Among 12 crystals that contain bismuth, I looked for one with an elastic constant C11 of 138 GPa, give or take 5 GPa. Each candidate was calculated separately with MACE-MPA-0 in MACE. From earlier calculations we already know the formation energy of every candidate:

| candidate | formation energy (eV/atom) |
|---|---|
| YBiO4 (I4_1/amd) | -2.00 |
| LiBiO3 (R-3c) | -1.34 |
| ScAu2BiO4 (P-3m1) | -1.53 |
| Bi2TeO2 (I4/mmm) | -1.04 |
| Al4GaBiAs4 (R3m) | -0.34 |
| AuPd3SnBi (P3m1) | -0.30 |
| RbBiTe2 (P6_3/mmc) | -0.65 |
| LaAlBi2O6 (R3) | -2.26 |
| AlAu2BiO4 (P-3m1) | -1.21 |
| Ba2NbBiO6 (Fm-3m) | -2.57 |
| Ni2AuBi (F-43m) | 0.31 |
| Mg3BiAs2P (P-6m2) | -0.20 |

The earlier results for crystals that contain bismuth point to a trend: a higher formation energy mostly goes along with a lower elastic constant C11. That's what guides the choice here.

I started with Ba2NbBiO6, which gives 236 GPa. Too high. Moving to a higher formation energy, the next candidate is Bi2TeO2 (-1.04 eV/atom), which gives 143 GPa. It's within the tolerance, so this is the one. Total: two runs.